Question: at what biaxial strain in the (0001) plane is the minimum direct gap of NaScO2 (R-3m) equal to 4.401 eV, within 0.010 eV? Method: PBE calculations with Quantum ESPRESSO 7.5. The choice is limited to 0, +1.5, +3 and +4.5 %, the only settings at which runs can be made.

Start with 0 %: the result is 4.680 eV. The first result, taken at an end of the range, was too high. That leaves settings on one side only, so we go on with +1.5 %, which yields 4.598 eV. A linear estimate from the last two runs points to about +5.1 %, so we run at +4.5 %, the closest setting, and get 4.396 eV. The result is within the tolerance, so no more runs are needed. The search took three runs.